The biaxial strain in the (100) plane giving a density of 4.20 g/cm³ ± 0.01 g/cm³ for Si4SnC5 (I-4m2) is sought. Runs are made with PBE in VASP 6.6.1. No settings other than -1.5, -0.75, 0, +0.75 and +1.5 % can be run.

A first run at -1.5 % gives 4.30 g/cm³.

Because stretching a crystal usually lowers its density, and the value obtained so far is too high, the search was moved to 0 %. This run gave 4.19 g/cm³.

This is within the tolerance, and the search ends.

The interpolated setting for 4.20 g/cm³ is about -0.136 %.